We search for the biaxial strain in the (100) plane that brings the mean nearest-neighbour distance of TiO2 (Pbcn) to 1.871 Å. The tolerance is 0.001 Å. All runs use LDA in VASP 6.6.1. Calculations can be done for -2, -1, 0, +1 and +2 % and for no other setting.

We start at 0 %. The result is 1.863 Å. The value so far is too low. We know that stretching a crystal usually moves its atoms apart. This points to +1 % as the next setting. It gives 1.867 Å.

The last two runs, joined by a straight line, hit the target near +2.0 %. The closest available setting is +2 %, which gives 1.871 Å. This falls within the tolerance of the target value, 1.871 Å. The search ends after three runs.